Target: a mean nearest-neighbour distance of 2.3546 Å for Si (diamond), with a tolerance of 0.0008 Å. The setting to vary is the pressure, and the calculations use SCC-DFTB in DFTB+ 25.1. Only the settings 0, 0.5, 1 and 1.5 GPa are available, so the search is limited to these values.

We start at 1.5 GPa and get 2.3523 Å.

Our value is too low, and pressure usually brings the atoms closer together. The search therefore moves to 1 GPa, where we get 2.3562 Å. The search stops here. The results for 1 GPa and 1.5 GPa, adjacent settings, enclose the target of 2.3546 Å, but neither is close enough. We record 1 GPa, with 2.3562 Å, as the closest, and estimate by linear interpolation that the target would be reached at about 1.21 GPa.